We look among 9 films that contain oxygen for an ionisation energy of 8.195 eV within 0.200 eV, calculating one candidate after another with HSE06@PBE in GPAW. Each structure was first relaxed with PBE. Band gap for each candidate, from earlier calculations:

```
candidate,crystal structure,film,band gap (eV)
Ga2O3(0001),R-3c,9.1 Å,4.3
Hf3W2O10(001),–,"8 Å, W at the surface",1.5
NbBO4(110),I4_1/amd,4.4 Å,4.5
LiO(11-20),P6_3/mmc,7.9 Å,4.0
AlAgO2(11-20),R-3m,8.7 Å,2.7
NaLaSeO(11-20),R3m,6.0 Å,2.6
SiO2(0001),P3_121,11.0 Å,5.5
HfCdO3(001),C2/m,21.2 Å,4.0
AlGaTeO6(100),P-42_1m,4.6 Å,3.5
```

In earlier results for films that contain oxygen, band gaps and ionisation energies mostly rise together, a larger band gap going with a higher ionisation energy. This guides the choice. The first candidate is HfCdO3(001), with an ionisation energy of 7.311 eV. The result is too low. Ga2O3(0001), with the larger band gap of 4.3 eV, follows and gives 8.166 eV. This is the crystal sought. The search took two runs.